This search covers 11 crystals of space group Pm that contain sulfur. The aim is a density of 7.90 g/cm³, within 0.10 g/cm³, calculated with rev-vdW-DF2 in VASP, one crystal after another.

Known beforehand for all candidates, the mean atomic mass is:

```
candidate   mean atomic mass (u)
In8Se7S                    93.96
Ga8Se7S                    71.42
Sn4AsS2Cl                  81.17
Sn2Pb2Se3S                115.10
Pb8Te3Se4S                149.27
ZrTaSe2S2                  82.37
Al8Se7S                    50.04
Ge8TeSe4S3                 70.04
BiSb3Se5S                 100.12
NbWSe2S2                   83.13
WMoSe3S                    91.46
```

Earlier results for crystals of space group Pm that contain sulfur show that those with a higher mean atomic mass mostly have a higher density. This guides the choice of candidates.

1. First candidate: ZrTaSe2S2. Its density comes out at 6.26 g/cm³.
2. Below target, so a higher mean atomic mass is next: Sn2Pb2Se3S (115.10 u) gives 6.85 g/cm³.
3. Too low. We pick Pb8Te3Se4S with a higher mean atomic mass of 149.27 u and obtain 7.95 g/cm³.

The result meets the target of 7.90 g/cm³, so this crystal is the answer.